In this exercise we ask at which pressure the lattice parameter a of KLiNb2O6 (R32) reaches 5.3204 Å, within 0.0080 Å. We answer the question with PBEsol calculations in Quantum ESPRESSO. The set of possible settings is fixed: runs can be made at 0, 3, 6 and 12 GPa, but not at any other value.

As a starting point we take 0 GPa, and the result is 5.4735 Å. Our current result is too high, and we know that pressure usually shortens the lattice parameters. This tells us which side of the range to search, and the next run, with 6 GPa, gives 5.3851 Å. The linear estimate based on the last two runs is about 10.4 GPa. Since 12 GPa is the nearest setting we have, we run there and find 5.3171 Å. Since the value now falls within the tolerance, no further runs are needed, and the search finishes after three runs.